The goal is an effective electron mass of 0.20 mₑ, within 0.02 mₑ, among 10 crystals that contain indium. The candidates are calculated one by one with LDA in SIESTA.

The table below collects the minimum direct gap for every candidate, taken from earlier calculations.

| candidate | structure | minimum direct gap (eV) |
|---|---|---|
| LiIn3P2Te2 | P-4m2 | 0.8 |
| In3BiO6 | R3 | 2.2 |
| YInO3 | R32 | 2.8 |
| Al2Ga3InN6 | P3m1 | 1.1 |
| In2IBr | Cm | 0.7 |
| AlIn2AsP2 | Cm | 1.0 |
| ScInN2 | R-3m | 2.7 |
| ZnInPS | R3m | 0.8 |
| In3BN4 | Cmc2_1 | 0.5 |
| YSc2InN4 | P1 | 0.6 |

To pick candidates, we rely on what earlier results for crystals that contain indium show: those with a larger minimum direct gap mostly also have a larger effective electron mass. Starting with In2IBr, the effective electron mass is 0.17 mₑ. Below target. The next choice is LiIn3P2Te2, with a larger minimum direct gap of 0.8 eV. Its result is 0.09 mₑ. Contrary to the rule of thumb, LiIn3P2Te2 takes us further from the target, which shows that the minimum direct gap alone does not decide the outcome. We carry on from here. Because the result is too low, we choose Al2Ga3InN6 next, whose minimum direct gap of 1.1 eV is larger. Its value is 0.21 mₑ. This is the crystal we were looking for, so the search ends here, after three runs.